**The effective hole mass across crystals of three elements and the search for a target value**

Among 11 crystals of three elements, we look for an effective hole mass of 0.7 mₑ, within 0.1 mₑ, and run MS2 in GPAW 26.7.0 on one candidate at a time. We take the crystal structures as relaxed with r2SCAN and do not relax them again. The table below lists the minimum direct gap of every candidate from earlier calculations.

| candidate | structure | minimum direct gap (eV) |
|---|---|---|
| SnSiO4 | P321 | 2.71 |
| RbClO3 | R3m | 5.76 |
| Al4AsP3 | Pm | 2.20 |
| YTaO4 | P-4m2 | 3.02 |
| TiSiC2 | P3m1 | 1.23 |
| LaTaO4 | P-4m2 | 2.87 |
| SiCO4 | P321 | 6.58 |
| AlPO4 | I-4 | 6.28 |
| HfSiO4 | P-4m2 | 3.00 |
| CdSnTe2 | R3m | 1.15 |
| ScAlO3 | cubic perovskite | 2.68 |

Earlier work on crystals of three elements shows the effective hole mass mostly rising together with the minimum direct gap, so candidates with a larger minimum direct gap are expected to have a larger effective hole mass.

1. The first candidate is YTaO4, and its effective hole mass comes out as 1.4 mₑ.
2. Too high. The next candidate, ScAlO3, has a smaller minimum direct gap (2.68 eV) and yields 0.7 mₑ.

It is the crystal the search is after, so no further candidate is checked.